Band gap of films that contain oxygen: locating a target value

Among 9 films that contain oxygen, we look for one with a band gap of 3.846 eV, to within 0.100 eV. Candidates are calculated one after another with PBEsol in GPAW.

For each candidate, the mean nearest-neighbour distance is already available from previous calculations:

| candidate | crystal structure | film | mean nearest-neighbour distance (Å) |
|---|---|---|---|
| MgCu2O3(010) | Pmmn | 4.7 Å | 2.014 |
| SiGeN2O(100) | P2_1 | 9.6 Å | 1.692 |
| TlSn2SbO6(010) | Amm2 | 5.8 Å | 2.010 |
| PbCO3(010) | Pnma | 7.7 Å | 1.517 |
| Mg2Cd3O5(110) | – | 8 Å, Mg at the surface | 2.159 |
| Al4SiO8(001) | C2/m | 14.8 Å | 1.776 |
| BaMgC2O6(11-20) | R-3m | 7.5 Å | 1.496 |
| Ge3Sn3Se4O8(010) | – | 7 Å, Se at the surface | 2.021 |
| GeO2(100) | Pbcn | 8.7 Å | 1.845 |

Within films that contain oxygen, earlier results show that candidates with a larger mean nearest-neighbour distance mostly have a smaller band gap. The next candidate is chosen accordingly.

First candidate: Mg2Cd3O5(110), with 0.000 eV.

Too low. Next is a crystal with a smaller mean nearest-neighbour distance, namely BaMgC2O6(11-20) (1.496 Å), which gives 3.821 eV.

This is the crystal that was looked for. The search took two runs.